Target: volume per atom of 15.90 Å³, tolerance 0.70 Å³, among 11 crystals of three elements. Volume per atom is computed per candidate, using PBE in VASP 6.6.1. Available beforehand: mean atomic mass for every candidate.

```
candidate,mean atomic mass (u)
MgV2O6 (C2/m),24.69
Al3GaSb4 (P-43m),79.71
CaTa2O6 (P4_2/mnm),55.33
PdPtSi (I-4m2),109.86
InSbTe3 (Cc),123.88
MgZn7O8 (Pm),38.12
SiGeO4 (P6_3),27.45
GaAuTe2 (P4/mmm),130.47
Al4SbP3 (Cm),40.33
AgPdSi2 (Cmcm),67.62
AlIn5N6 (Cm),57.09
```

For crystals of three elements, a higher mean atomic mass has mostly gone with a larger volume per atom in earlier results. That trend steers the selection.

Starting with CaTa2O6, the volume per atom comes out as 12.92 Å³. The result is below target, so AgPdSi2, with a higher mean atomic mass of 67.62 u, is next. It gives 16.56 Å³. This crystal meets the target within tolerance. The search stops here.